The change in volume per atom of Hf2TiO6 (P-3m1) should come to -4.1 %, within 0.3 %. Calculations in the chgnet package with CHGNet 0.3.0 show at which pressure this happens. Runs are possible only at 5, 10, 15 and 20 GPa.

We start at 15 GPa and get -6.3 %. The result falls short of the target. With one run the direction is unknown, so the next run uses 5 GPa, which gives -2.0 %. The last two runs, joined by a straight line, point to about 9.9 GPa. The next run, at 10 GPa, the nearest available setting, gives -4.2 %. This meets the target of -4.1 % within the tolerance, and the search stops.